### Target effective electron mass of Y3AlO6 (R3): scan in share of Y replaced by In

At which share of Y replaced by In does Y3AlO6 (R3) reach an effective electron mass of 0.21 mₑ, within 0.02 mₑ? This is determined by calculations with PBE in SIESTA. The calculations use structures previously relaxed with r2SCAN. The permitted settings are 0, 33.3, 66.7 and 100 %. No other values can be requested.

The first run, at 0 %, gives 0.58 mₑ. 66.7 % is run second. The first run used an extreme setting and gave too high a value, which leaves only settings on one side. The value for 66.7 % is 0.31 mₑ. From the last two points, a straight line predicts the target at about 91 %. Running at 100 %, the nearest available value, gives 0.21 mₑ. This is within the tolerance, and the search ends.